At which strain along [11-20] under uniaxial stress does the density of Nb2MnCoSb2 (R3m) reach 8.412 g/cm³, within 0.010 g/cm³? Calculations with PBE in VASP 6.6.1 answer this. Sampling is restricted to -3, -1.5, 0, +1.5 and +3 %, with nothing in between.

First run: 0 %, giving 8.444 g/cm³. The value so far is too high. Since stretching a crystal usually lowers its density, the next run moves to +3 %, which gives 8.338 g/cm³. By a linear estimate, the target lies at about +0.9 %. Running at the nearest setting, +1.5 %, yields 8.393 g/cm³. Neither 0 % nor +1.5 % hits the target of 8.412 g/cm³ within the tolerance, although the two neighbouring settings bracket it. With 8.393 g/cm³, +1.5 % comes closest. On a straight line between their results, the target falls at about +0.9 %.

Run log, in chronological order:

```
strain (%),density (g/cm³)
0,8.444
3,8.338
1.5,8.393
```